The aim here is to find the strain along [0001] under uniaxial stress at which Si3N4 (P6_3/m) has a minimum direct gap of 4.164 eV, give or take 0.020 eV. Each run uses LDA in SIESTA. The available settings are limited to -1, 0, +1 and +2 %.

At 0 %, the first result is 4.313 eV. Since the result is above the target and one run cannot show the way, the next run is at −1 %. It comes out at 4.461 eV.

A linear estimate from the last two runs points to about +1.0 %. The closest setting we can use is +1 %, and it gives 4.152 eV. That is within tolerance of the target, so the search stops here after three runs.

The table below lists every run described above, in the order in which it was made.

| strain (%) | minimum direct gap (eV) |
|---|---|
| 0 | 4.313 |
| −1 | 4.461 |
| 1 | 4.152 |